Which of 13 crystals of four elements has a minimum direct gap of 1.484 eV, within 0.200 eV? To answer this, the minimum direct gap is calculated for one candidate at a time with r2SCAN in VASP. The crystal structures were relaxed beforehand with PBE. Listed below is the mean atomic mass of each candidate, known before the search.

| candidate | mean atomic mass (u) |
|---|---|
| MgZrAl2O6 (R32) | 27 |
| GaIn2As2P (P3m1) | 80 |
| La2YAlO6 (P4/mmm) | 49 |
| AlInAsP (Pmm2) | 62 |
| RbCaIBr2 (Pmma) | 82 |
| RbK3Te4Se (Imm2) | 88 |
| GeSnSb4Se8 (Cm) | 94 |
| CaTiSeO2 (P3m1) | 40 |
| Ge3SnSe3S (R3m) | 76 |
| Li2NbOF5 (P3_1) | 24 |
| CsRbTiCl6 (F-43m) | 53 |
| ZrHfSnO6 (P3m1) | 54 |
| LaLu2SbO6 (R32) | 71 |

Among crystals of four elements, a higher mean atomic mass has mostly gone with a smaller minimum direct gap in earlier results. The choice of candidate follows this.

Calculation begins with LaLu2SbO6, which gives 1.219 eV. Since the result falls short of the target, the next candidate is ZrHfSnO6, with a lower mean atomic mass of 54 u. Its result is 3.478 eV. The value is above the target. Moving to a higher mean atomic mass, the search turns to AlInAsP (62 u), which gives 1.380 eV. The result matches the target of 1.484 eV within the tolerance, so this is the crystal that was looked for.